### Which of the crystals of space group R3m that contain lead has the transverse speed of sound I need

Which of these 11 crystals of space group R3m that contain lead has a transverse speed of sound of 2.98 km/s, within 0.06 km/s? I calculated the transverse speed of sound with PET-OMat-S in UPET, one candidate at a time. The table below lists the mean atomic mass of each candidate, which was already known.

| candidate | mean atomic mass (u) |
|---|---|
| ZnPbSeS | 95.9 |
| CdPb4Te4Se | 153.1 |
| CdPbTeSe | 131.5 |
| SiSn2Pb | 118.2 |
| CdPb4Te4S | 148.4 |
| SiGePbC | 80.0 |
| Si3Ge3PbC | 65.2 |
| SnPb4TeSe4 | 139.1 |
| Si6SnPb | 61.8 |
| Pb7Se3S4 | 129.7 |
| Si4Ge5Pb | 68.3 |

In earlier results for crystals of space group R3m that contain lead, the transverse speed of sound is mostly lower when the mean atomic mass is higher. This trend guides the choice. First candidate: Si4Ge5Pb, with 2.63 km/s. That is too low, so next is a crystal with a lower mean atomic mass: Si6SnPb, with 61.8 u. It gives 2.94 km/s. This is the crystal I was looking for, so the search ends here.